The question was at which pressure the Fermi velocity of Tl (hcp) reached 11.484 ×10⁵ m/s, within 0.030 ×10⁵ m/s. It was answered with r2SCAN calculations in VASP. Runs were available for 0, 0.5, 1 and 2 GPa, and only for these.

A first run was made at 0 GPa. It gave 11.301 ×10⁵ m/s. The value from the first run was too low. That run had used an extreme setting, so all remaining settings lay on one side of it, and 0.5 GPa came next, giving 11.501 ×10⁵ m/s. The search ended here, since the result was within the tolerance. An interpolation between the runs placed exactly 11.484 ×10⁵ m/s near 0.458 GPa.